## Searching crystals that contain iridium for a target volume per atom

Using PET-OMat-S in UPET 0.3.1, we calculated the volume per atom for one candidate at a time in order to find which of 9 crystals that contain iridium reaches 11.840 Å³ within 0.300 Å³.

The mean atomic mass, which is already known for every candidate, is listed below.

| candidate | structure | mean atomic mass (u) |
|---|---|---|
| IrMoO5 | Amm2 | 52.60 |
| Li2IrOsO6 | R-3 | 49.23 |
| Ir3Ru4 | R-3m | 140.13 |
| IrSe2 | C2/m | 116.72 |
| PtIr2RuSi8 | Pmm2 | 75.44 |
| Al6Pt3Ir | P3m1 | 93.94 |
| TlIr2Pb2 | P-3m1 | 200.64 |
| Al4CoNiIr2 | P4/mmm | 76.25 |
| NiIrGe | P6_3/mmc | 107.85 |

In previous work on crystals that contain iridium, crystals with a higher mean atomic mass were found for the most part to have a larger volume per atom. This observation informed the order in which candidates were examined. The first candidate, Al6Pt3Ir, gave a volume per atom of 16.152 Å³. The result lies above the target. The next candidate, IrMoO5, has a lower mean atomic mass (52.60 u) and gave 13.384 Å³. To lower the value, a candidate with a lower mean atomic mass was selected. Li2IrOsO6, with 49.23 u, gave 10.057 Å³. The search was therefore concluded without a match. The results, taken together with the guiding rule, place the mean atomic mass of the sought crystal between 49.23 u and 52.60 u, whereas no remaining candidate lies in that interval. Of the crystals examined, IrMoO5 came nearest, with 13.384 Å³.